Finding the biaxial strain in the (100) plane that gives MoB (I4_1/amd) a chosen density

The question here is which biaxial strain in the (100) plane brings the density of MoB (I4_1/amd) to 8.468 g/cm³, with a tolerance of 0.020 g/cm³. The runs were done with r2SCAN in VASP 6.6.1. Runs are possible only at the following settings: 0, +1, +2 and +3 %.

The first run, at +3 %, gives 8.243 g/cm³. So far the result is too low, and stretching a crystal usually lowers its density. That points to +1 % as the next setting. It gives 8.472 g/cm³. That is close enough to the target of 8.468 g/cm³, and the search stops. By interpolation, the setting for exactly 8.468 g/cm³ is about +1.03 %.